Finding a crystal with a target longitudinal speed of sound among crystals of three elements

The task: among 13 crystals of three elements, find one with a longitudinal speed of sound of 3.9 km/s, within 0.2 km/s. Each candidate takes a MACE-MPA-0 calculation in MACE 0.3.16, run one after another. Here is the mean nearest-neighbour distance of each candidate, as found in earlier calculations.

```
candidate	structure	mean nearest-neighbour distance (Å)
Hf4TiO10	C2/m	2.1429
ScAuSn	half-Heusler	2.8286
Si5SnN8	Pm	1.7585
ZrNiF6	Fm-3m	2.0127
Ti2Nb3N5	R-3m	2.1560
AlGa2N3	Cmc2_1	1.9232
CoPd3Si8	Pmmm	2.3987
CsPbCl3	cubic perovskite	3.1141
ZnSiO3	R-3c	1.7081
Ni2PdPt	P4mm	2.5512
TaRuW	Amm2	2.6898
ScInO3	Cc	2.1098
GaAlN2	R-3m	2.0746
```

In earlier results for crystals of three elements, the longitudinal speed of sound mostly falls as the mean nearest-neighbour distance rises, so a larger mean nearest-neighbour distance points to a lower longitudinal speed of sound. This guides our choice. The calculation for ZrNiF6, the first candidate, gives 6.4 km/s. The result is above the target, so we move to a larger mean nearest-neighbour distance. The crystal Ni2PdPt, at 2.5512 Å, gives 4.9 km/s. The last two results give a linear estimate of about 2.9102 Å for the mean nearest-neighbour distance. Of the remaining crystals, ScAuSn, at 2.8286 Å, is nearest, and it gives 3.9 km/s. That matches 3.9 km/s closely enough, and we have found our crystal.